**Which of the crystals of space group C2/m has the wanted band gap**

The aim is to find, among 12 crystals of space group C2/m, one with a band gap of 4.59 eV, within 0.20 eV. Candidates are calculated one at a time with HSE06@PBE in GPAW 26.7.0. PBE+D3(BJ) was used beforehand to relax the crystal structures.

Below, the known mean atomic mass is given for each candidate.

| candidate | mean atomic mass (u) |
|---|---|
| BiCl3 | 78.8 |
| HfPtSe4 | 114.9 |
| BiI3 | 147.4 |
| BiBr3 | 112.2 |
| InAgCl4 | 60.7 |
| LiPH2O2 | 12.0 |
| AgSO3F | 34.5 |
| Bi4TeSe5 | 135.8 |
| Bi2Sb2Te3S3 | 114.0 |
| Sn3Se2S4 | 71.4 |
| Zr2Hf3S10 | 69.2 |
| W2TeSe3 | 122.0 |

Among crystals of space group C2/m, a higher mean atomic mass has mostly gone with a smaller band gap in earlier results. The search uses this as a guide. First, Bi2Sb2Te3S3 is calculated, giving 0.47 eV. AgSO3F follows, as its mean atomic mass of 34.5 u is lower and the last result was too low. The result is 4.62 eV. That value lies within the tolerance, and the search among crystals ends here after two runs.